We look for the biaxial strain in the (001) plane at which the density of Fe8Co7Ni (P4/mmm) reaches 8.18 g/cm³, within 0.01 g/cm³, and answer this with PBE calculations in VASP. At present the workflow accepts just the settings -1, 0, +1 and +2 %.

The first result is 8.31 g/cm³, at 0 %.

The result so far is too high. Since stretching a crystal usually lowers its density, the search moves to +2 %, which gives 8.18 g/cm³.

This lies within the tolerance, and the search closes after two runs.